Of 11 crystals that contain mercury, one was sought with a formation energy of -0.4954 eV/atom, within 0.0500 eV/atom. The formation energy was calculated candidate by candidate, using PBEsol in GPAW.

Known beforehand, the mean atomic mass of each candidate is listed below.

```
candidate    structure  mean atomic mass (u)
MgHgS2             R3m                  72.3
ZnHg3            Fm-3m                 166.8
Cs2HgCl4          P2_1                  86.9
Ag2HgI4          P-42m                 132.0
NaHg3       Cu3Au type                 156.2
Li4HgRh2Pb         R3m                  80.2
Hg6Te5Se            Cm                 160.0
Cd3HgSe4            Pm                 106.7
Zn2CdHgSe4        P3m1                  95.0
MgHgGeSnO6          R3                  51.2
In2HgTe4           I-4                 134.4
```

Earlier results for crystals that contain mercury showed that those with a higher mean atomic mass mostly had a higher formation energy. This guided the choice of candidates. The first crystal calculated was MgHgS2, with a result of -0.8163 eV/atom. Too low, so a crystal with a higher mean atomic mass was taken next: Zn2CdHgSe4 (mean atomic mass 95.0 u). It gave -0.5013 eV/atom. The value fell within the tolerance, so the search ended with this crystal.